The question addressed here is what biaxial strain in the (100) plane gives AlAgS2 (I-42d) an in-plane stress of −0.631 GPa, to within 0.100 GPa. Each step is a calculation with PBEsol, carried out in GPAW. The available settings are limited to -2, -1, +1 and +2 %.

Starting at −2 %, the value obtained is −1.341 GPa. It is known that more stretching needs more tensile stress. As the value at this point was too low, −1 % was chosen next and returned −0.668 GPa. That lies close enough to −0.631 GPa, and the search stops after two runs.